# Which of the crystals that contain aluminium has the wanted maximum zone-centre phonon frequency without LO shift

This record follows a search through 11 crystals that contain aluminium for a maximum zone-centre phonon frequency without LO shift of 211 cm⁻¹, within 20 cm⁻¹. Each candidate is calculated in turn with revPBE, using SIESTA 5.4.2.

Earlier calculations provide the mean nearest-neighbour distance for all candidates. They are collected here.

```
candidate  structure  mean nearest-neighbour distance (Å)
Al2Ru          P-3m1                                2.576
InAlN2         P-4m2                                2.003
LaMgAlAu       F-43m                                3.134
AlCo       CsCl type                                2.484
AlBP2          P-4m2                                2.141
AlMoN2         P-3m1                                2.078
TiAlCoNi        Pmmm                                2.534
TiAlCoPt        Pmmm                                2.647
AlBi3N4        P-43m                                2.147
Ta3AlC         Pm-3m                                2.329
ZnAl2Pd      Heusler                                2.710
```

We rely on a trend seen in earlier results for crystals that contain aluminium. Those with a larger mean nearest-neighbour distance mostly have a lower maximum zone-centre phonon frequency without LO shift. First we calculate AlBP2, which gives 659 cm⁻¹. The value is too high, which points to a larger mean nearest-neighbour distance. The next choice, LaMgAlAu at 3.134 Å, yields 224 cm⁻¹. The search therefore ends with this crystal.